**Searching among crystals of space group P4/mmm that contain molybdenum for a chosen formation energy**

Among 8 crystals of space group P4/mmm that contain molybdenum, the aim is one with a formation energy of -0.38 eV/atom, give or take 0.04 eV/atom. The formation energy is calculated with MACE-MPA-0 in MACE 0.3.16 for one candidate after another. The mean atomic mass of every candidate is already known and is listed below.

| candidate | mean atomic mass (u) |
|---|---|
| ZrMoN2 | 54 |
| HfMoN2 | 76 |
| TiMoN2 | 43 |
| TiMo5 | 88 |
| W5Mo3 | 151 |
| TaMoN2 | 76 |
| NbAl6Mo | 44 |
| V5Mo3 | 68 |

Among crystals of space group P4/mmm that contain molybdenum, a higher mean atomic mass has mostly gone together with a higher formation energy in earlier results, and that pattern guides the search.

1. A calculation for TiMo5 opens the search and yields -0.09 eV/atom.
2. Above the target, then. Next in line is V5Mo3, chosen for its lower mean atomic mass of 68 u, and it gives -0.10 eV/atom.
3. Since the value is above the target, NbAl6Mo follows, its mean atomic mass of 44 u being lower. It returns -0.38 eV/atom.

This is the crystal the search was looking for, found after three runs.